At what biaxial strain in the (100) plane does the volume per atom of CuAg2Sn (Pmn2_1) reach 17.988 Å³, within 0.030 Å³? To be settled by MACE-MPA-0 calculations in MACE. The available settings are -1.6, -0.8, 0, +0.8 and +1.6 %. No runs are possible between or beyond them.

Began at 0 % and got 17.784 Å³. The result is too low, and stretching a crystal usually gives it more volume. Moved to +1.6 % accordingly, which gives 18.037 Å³. Between 0 % and +1.6 % the target must be crossed, so +0.8 % next. Result: 17.909 Å³. Search ended without a match. The target (17.988 Å³) falls between the results for +0.8 % and +1.6 %, which are adjacent settings, yet both are outside tolerance. +1.6 % comes nearest with 18.037 Å³. Linear interpolation puts the target at roughly +1.29 %.